The aim is to find the biaxial strain in the (001) plane at which the mean nearest-neighbour distance of GaRu (CsCl type) reaches 2.5923 Å, to within 0.0010 Å. The mean nearest-neighbour distance is calculated with r2SCAN in VASP 6.6.1. Calculations are available only at the following settings: -1.5, -0.75, 0, +0.75 and +1.5 %.

The first setting tried is 0 %, and the value there is 2.5981 Å.

It is known that stretching a crystal usually moves its atoms apart. With the current value too high, the next run therefore uses -0.75 % and returns 2.5922 Å.

That is close enough to 2.5923 Å, and no further runs are made. In total two runs were needed.